We look for the share of Pd replaced by Ni that brings the mean nearest-neighbour distance of La2Zn3Pd4Ge3 (P6/mmm) to 2.630 Å, with a tolerance of 0.004 Å. Each run uses PET-OMat-S in UPET 0.3.1. For this task, you pick your runs from 0, 25, 50, 75 and 100 % and from nothing else.

Run one uses 0 % and returns 2.757 Å. The first value is too high, and the setting behind it already lies at the edge of the range. The remaining candidates all lie on one side, and 25 % comes next. It yields 2.706 Å. The value moved toward the target but did not reach it. You continue to 50 % and get 2.698 Å. The result approaches the target without reaching it, so 100 % comes next and gives 2.630 Å. With 2.630 Å at 100 %, the target is met, and the search ends after four runs.